The biaxial strain in the (0001) plane at which ZrHfTiPb3O9 (P3m1) attains a minimum direct gap of 3.303 eV, within 0.009 eV, is sought through calculations with r2SCAN in GPAW 26.7.0. The computed data cover only the settings -1, 0, +1 and +2 %.

A first calculation at +1 % yields 3.183 eV.
As the value is too low and the trend unknown, a second run at +2 % yields 3.119 eV.
A linear estimate places the target at about -0.9 %. The run at the nearest setting, -1 %, yields 3.301 eV.
This meets the target within the tolerance and concludes the search.

The following table lists all runs in chronological order.

| strain (%) | minimum direct gap (eV) |
|---|---|
| 1 | 3.183 |
| 2 | 3.119 |
| -1 | 3.301 |